For ScAl2 (cubic Laves), which strain along [111] under uniaxial stress gives a transverse strain of -0.210 %, within 0.030 %? We answer this with calculations in VASP, using PBEsol. Runs are possible at -1.5, -0.75, +0.75 and +1.5 % and at no other settings.

We begin at -0.75 %, which gives 0.156 %. The value so far is too high. Since a crystal that is stretched in one direction usually shrinks across it, the next setting to try is +1.5 %, which gives -0.304 %. From the last two runs, a linear estimate places the target near +1.04 %. The run at +0.75 %, the nearest available, yields -0.153 %. No available setting meets the tolerance. The neighbouring settings +0.75 % and +1.5 % give results on either side of -0.210 %, and the closest is +0.75 %, at -0.153 %. Interpolating linearly between them, the target would be reached at roughly +1.03 %.